This search concerns WMoS4 (single layer): which share of S replaced by Se gives a formation energy of -0.9360 eV/atom, within 0.0100 eV/atom? Each run is a PBEsol calculation in VASP 6.6.1. We can only run the calculations at 0, 25, 50, 75 and 100 %.

The search opens with a run at 75 %, which gives -0.7154 eV/atom.

Since the value is too high and one run cannot tell the direction, we also run at 25 %. The result is -0.8610 eV/atom.

We keep going in the same direction, to 0 %, since the last step did not go far enough. The result is -0.9389 eV/atom.

This meets the target of -0.9360 eV/atom within the tolerance. The search is complete.